**Finding the pressure that gives InAlN2 (P3m1) the wanted change in volume per atom**

The question for InAlN2 (P3m1) is which pressure puts its change in volume per atom at -5.292 %, allowing 0.300 % either way. We find out with PBEsol calculations in VASP. The settings available for the runs were 5, 10, 15 and 20 GPa, and no others.

We start at 15 GPa, which gives -7.600 %. This is too low, but a single point does not show the direction, so we make a second run at 5 GPa. The result is -2.874 %. From the last two runs, a linear estimate gives about 10.1 GPa. We take the nearest available setting, 10 GPa, and obtain -5.380 %. With this result inside the tolerance, we can stop the search.

All of the runs described above are gathered in the table that follows, in the order they were made.

| pressure (GPa) | change in volume (%) |
|---|---|
| 15 | -7.600 |
| 5 | -2.874 |
| 10 | -5.380 |